We sought the biaxial strain in its plane at which the density of states near the Fermi level of NiSe (single layer) reaches 1.238 states/eV per atom, within 0.010 states/eV per atom, using PBE+SOC calculations in GPAW 26.7.0. Prior to these calculations, all structures were relaxed with PBEsol. Runs can be carried out only at 0, +1, +2 and +4 %, with no intermediate settings.

At 0 %, the initial run returns 1.290 states/eV per atom.

With the first run placed at one end of the range of settings and its result too high, all remaining candidates lie on a single side. Among them, +1 % comes next, and it gives 1.233 states/eV per atom. The result lies close enough to 1.238 states/eV per atom to fall within the tolerance, and no further runs are needed.